### Search among crystals of four elements for a given effective electron mass

Among 10 crystals of four elements, one with an effective electron mass of 0.41 mₑ, within 0.01 mₑ, is sought. The effective electron mass is obtained with WC in GPAW, one candidate per run. Before the present calculations, each structure was relaxed with PBEsol. The following values of the minimum direct gap come from earlier calculations on the candidates.

```
candidate,structure,minimum direct gap (eV)
Ca2HfPbO6,I4/m,2.34
ZnSnPbCl6,P312,1.56
AlGaInP3,P3m1,1.08
LiIn2AgTe4,I-4,0.79
Ba2InSbTe5,Cmc2_1,0.79
K2HBrO,P2_1/m,3.68
Zn3CdSeS3,Pm,1.47
Al2GaIn2P5,Cm,1.61
NaZnHBr2,Pmmm,2.35
Ba2SrTeO6,R-3,3.56
```

For crystals of four elements, earlier results link a larger minimum direct gap with a larger effective electron mass in most cases. Candidates are picked on that basis. The first calculation, for LiIn2AgTe4, yields an effective electron mass of 0.10 mₑ. Since the value is below the target, a crystal with a larger minimum direct gap is chosen next. This is NaZnHBr2 (2.35 eV), which gives 0.69 mₑ. Fitting a straight line to the last two points gives a target minimum direct gap near 1.61 eV. Al2GaIn2P5, with 1.61 eV, is the nearest candidate left and gives 0.33 mₑ. The value falls short of the target, so the search moves to a larger minimum direct gap. Ca2HfPbO6, at 2.34 eV, gives 0.42 mₑ. This crystal is the one that was looked for, and the search ends here.